The target is a density of 6.262 g/cm³ ± 0.006 g/cm³ for La3Sc2N5 (C2/m). The biaxial strain in the (001) plane is varied, and each setting is evaluated with PBEsol in VASP 6.6.1. Calculations are available only at 0, +0.5, +1 and +1.5 %.

An initial calculation at +1.5 % resulted in 6.137 g/cm³. It is known that stretching a crystal usually lowers its density. Because the current value is too low, +1 % was chosen next, and it yielded 6.179 g/cm³. Joining the last two results by a straight line puts the target at roughly +0.01 %. At 0 %, the nearest available setting, the result was 6.261 g/cm³. This is within the tolerance of the target, and the search was ended after three runs.